The task: find the biaxial strain in the (0001) plane at which Zr2Hf3W3C4 (P3m1) has a volume per atom of 15.058 Å³, give or take 0.040 Å³. Calculations with PET-MAD-S 1.6, run in UPET 0.3.1, will answer it. You cannot pick any value you like here. Runs are possible at 0, +1.2, +2.4 and +3.6 %, and at no other settings.

At 0 %, the first run comes out at 14.800 Å³.

So far the value is too low. Since stretching a crystal usually gives it more volume, the next setting should lie on the side this points to, so we try +1.2 %. It gives 15.058 Å³. We are now within the tolerance, which ends the search after two runs.